Selecting from crystals of space group I-42m by longitudinal speed of sound

We search 12 crystals of space group I-42m for one with a longitudinal speed of sound of 4.0 km/s to within 0.1 km/s, running PBEsol calculations in VASP 6.6.1 one candidate at a time. For every candidate, the mean atomic mass is already known and listed here.

```
candidate,mean atomic mass (u)
AlGaIn2Sb4,101.7
AlAgHg2Te4,130.8
LiAg2PS4,47.7
Al3GaSb4,79.7
Mg2GaAgSe4,67.8
Zr3HfO8,48.3
Mg2AlAgSe4,62.4
CdCu2SiTe4,97.2
Cs2HgSnTe4,136.9
SrLi2GeS4,37.8
KLi2AsO4,24.0
Tl2HgSiTe4,143.5
```

We let earlier results for crystals of space group I-42m guide the choice. In those, the ones with a higher mean atomic mass mostly have a lower longitudinal speed of sound. The first candidate is Mg2AlAgSe4, with a longitudinal speed of sound of 4.3 km/s. We need to come down, so we try a higher mean atomic mass: Mg2GaAgSe4 at 67.8 u, which gives 4.1 km/s. That lies close enough to 4.0 km/s, so this is the crystal the search was meant to find.